In this part I wanted to find out which of 15 crystals of space group R-3m that contain molybdenum has a mean nearest-neighbour distance of 2.7794 Å, within 0.0200 Å. I calculated the mean nearest-neighbour distance for one candidate at a time with PET-OMat-S in UPET 0.3.1.

The candidates and their known mean atomic mass are given in the following table.

| candidate | mean atomic mass (u) |
|---|---|
| TaAlW2Mo4 | 120 |
| Hf3Mo2N5 | 80 |
| TaMo | 138 |
| HfMoC2 | 75 |
| ZrMoC2 | 53 |
| Ti4MoC5 | 35 |
| CoRuMo4 | 91 |
| Ru4Mo3 | 99 |
| TaW6Mo | 172 |
| TaMo3N4 | 66 |
| TaMoC2 | 75 |
| WMo | 140 |
| TiMoC2 | 42 |
| ReMo | 141 |
| TiMoN2 | 43 |

Among crystals of space group R-3m that contain molybdenum, a higher mean atomic mass mostly goes with a larger mean nearest-neighbour distance, according to earlier results. This helped me decide which candidate to try.

For TaAlW2Mo4, the first candidate, I got a mean nearest-neighbour distance of 2.7277 Å.

To bring the result up, I went to TaMo, which has a higher mean atomic mass (138 u). Its result was 2.7736 Å.

This crystal is the one I was looking for, so the search ended there.